Screening crystals that contain nitrogen for a wanted volume per atom

For a set of 12 crystals that contain nitrogen, the task is to find one with a volume per atom of 8.866 Å³, within 0.700 Å³. Candidates are calculated one by one with PBE+D3 in CP2K. The mean atomic mass is already known for each candidate and is listed in the table below.

| candidate | structure | mean atomic mass (u) |
|---|---|---|
| AlGa3As2N2 | Cmm2 | 52 |
| AlIn5Sb4N2 | Pm | 93 |
| GaBPN | P-6m2 | 31 |
| GaAlN2 | P4/mmm | 31 |
| Al2GaP2N | I-4m2 | 33 |
| Si3N4 | I-43d | 20 |
| LiHN2O6 | R32 | 13 |
| Sr2NCl | R-3m | 56 |
| Ga4InN5 | I-4m2 | 46 |
| InN | wurtzite | 64 |
| In6As4PN | Pmm2 | 86 |
| Ca2N | R-3m | 31 |

The choice was guided by earlier results for crystals that contain nitrogen, among which those with a higher mean atomic mass mostly also have a larger volume per atom.

We start with Si3N4, which gives a volume per atom of 9.686 Å³. The result is above the target, so we choose a crystal with a lower mean atomic mass, namely LiHN2O6 (13 u). It gives 9.483 Å³. This crystal meets the target within the tolerance, which ended the search after two runs.